Calculations with PBEsol in Quantum ESPRESSO were made to find at which biaxial strain in the (0001) plane the mean nearest-neighbour distance of NaS (P6_3/mmc) would come to 2.533 Å, with a tolerance of 0.002 Å. Only the settings 0, +1, +2 and +3 % were open to calculation.

The first run, at 0 %, gave 2.518 Å. The current result was too low. As stretching a crystal usually moves its atoms apart, the setting was moved to +1 %, where the value came out at 2.528 Å. The previous step had fallen short of the target while going in the right direction, so +2 % was taken next. It gave 2.539 Å. The results for +1 % and +2 %, two neighbouring settings, bracketed the target of 2.533 Å without either lying within the tolerance, so no setting was found. The closest result, 2.528 Å, came from +1 %. A linear estimate put the crossing at about +1.5 %.